Which biaxial strain in the (0001) plane gives the wanted minimum direct gap for BN (P6_3/mmc)

Question: at which biaxial strain in the (0001) plane does the minimum direct gap of BN (P6_3/mmc) come to 4.061 eV, within 0.009 eV? I answer it with r2SCAN calculations in Quantum ESPRESSO. I relaxed all crystal structures with rev-vdW-DF2 before these calculations. Only -0.75, 0, +0.75 and +1.5 % can be computed, so I stay with those.

Starting point 0 %. Result: 4.186 eV. Too high, direction unknown. I try +0.75 % and get 4.124 eV. A linear estimate gives about +1.51 %. I take +1.5 %, the nearest setting, and get 4.061 eV. This is close enough to 4.061 eV. The search ends after three runs.